The target was a density of 13.89 g/cm³ for IrRu5 (R32), within 0.01 g/cm³, reached by varying the strain along [11-20] under uniaxial stress. The calculations used MACE-MPA-0 in MACE 0.3.16. Runs were possible only at -3, -2, -1 and 0 %.

The first run, at 0 %, gave 13.82 g/cm³.

The last value came out too low. As stretching a crystal usually lowers its density, the appropriate side was clear, and −1 % produced 13.89 g/cm³.

As this lay within the tolerance, the search stopped here, having used two runs.